For KNO3 (R3m), we want a density of 2.91 g/cm³ (within 0.05 g/cm³) and ask which pressure gives it. Calculations with PBEsol in VASP 6.6.1 were used to find out. The calculations could be done at 0, 4, 8 and 16 GPa only.

The first run, at 4 GPa, gives 2.64 g/cm³. Since pressure raises the density and our value was too low, it made sense to try 8 GPa next. That run gave 2.89 g/cm³. That lies within the tolerance of the target, so no more runs are needed.